Screening crystals that contain aluminium for a target band gap

Which of 13 crystals that contain aluminium has a band gap of 1.9 eV, within 0.2 eV? To find out, the band gap is calculated with PBEsol in Quantum ESPRESSO, one candidate at a time. All geometries had first been relaxed with PBE, a different method from the one used here.

What is known in advance is the mean atomic mass of each candidate, given in the following table.

| candidate | structure | mean atomic mass (u) |
|---|---|---|
| YAl2BiO6 | R32 | 45 |
| ScAlInN3 | P-3m1 | 38 |
| YAlN2 | R3m | 36 |
| Al3InO6 | R3 | 29 |
| Mn3Zn2Al | P4/mmm | 54 |
| MnAl4CoNi4 | P4mm | 46 |
| Al2O3 | I4/mmm | 20 |
| ScAl2GaN4 | P4mm | 28 |
| BaAl2B2O7 | R32 | 27 |
| Al2Cu | Immm | 39 |
| Al4CuRu | I422 | 45 |
| Al2GaInP4 | P-4m2 | 45 |
| ScAlGaInN4 | Pm | 39 |

A pattern from earlier results for crystals that contain aluminium helps here: those whose mean atomic mass is higher mostly have a band gap that is smaller. First up is Al2O3, which gives 4.2 eV. The value is above the target, so the next choice is YAlN2, with a higher mean atomic mass of 36 u, and it gives 1.7 eV. This crystal meets the target, and the search stops here.